For AlAs (zinc blende), the shear strain between [001] and [110] is sought at which the minimum direct gap equals 2.561 eV within a tolerance of 0.020 eV. The calculations use mBJ in VASP. The crystal structures had previously been relaxed with PBE. At settings other than 0, +1.5, +3 and +4.5 %, no runs could be done.

Starting at 0 %, one obtains 2.660 eV.

Since the search began at an end of the range and the result there is too high, only one side of the range is left to examine. The calculation at +3 % gives 2.508 eV.

A straight line through the last two runs reaches the target at about +2.0 %. The nearest available setting is +1.5 %, which gives 2.592 eV.

No available setting meets the tolerance. The target of 2.561 eV lies between the results for the neighbouring settings +1.5 % and +3 %, of which +1.5 % comes closer, at 2.592 eV. A straight line through the two results reaches the target near +2.1 %.